Crystals of two elements screened for a wanted minimum direct gap

Which of 13 crystals of two elements has a minimum direct gap of 9.791 eV, within 0.300 eV? We calculated the minimum direct gap with HSE06 in Quantum ESPRESSO, one candidate at a time. All structures were first relaxed with PBE.

The table lists the mean atomic mass of each candidate, which was already known.

| candidate | structure | mean atomic mass (u) |
|---|---|---|
| BaCl2 | fluorite | 69.4 |
| BeO | wurtzite | 12.5 |
| BN | wurtzite | 12.4 |
| SiC | zinc blende | 20.0 |
| BaO | P4/nmm | 76.7 |
| AlP | zinc blende | 29.0 |
| RbCl | CsCl type | 60.5 |
| BaS | P6_3/mmc | 84.7 |
| BN | zinc blende | 12.4 |
| SrF2 | fluorite | 41.9 |
| CdS | wurtzite | 72.2 |
| Cs2S3 | Cmc2_1 | 72.4 |
| CaCl2 | fluorite | 37.0 |

Among crystals of two elements, a higher mean atomic mass mostly goes with a smaller minimum direct gap, according to earlier results. This trend guided the search.

For BeO, the first candidate, the minimum direct gap is 9.347 eV. The result falls short of the target. BN (wurtzite), with its lower mean atomic mass of 12.4 u, gives 9.948 eV. This is the crystal that was sought.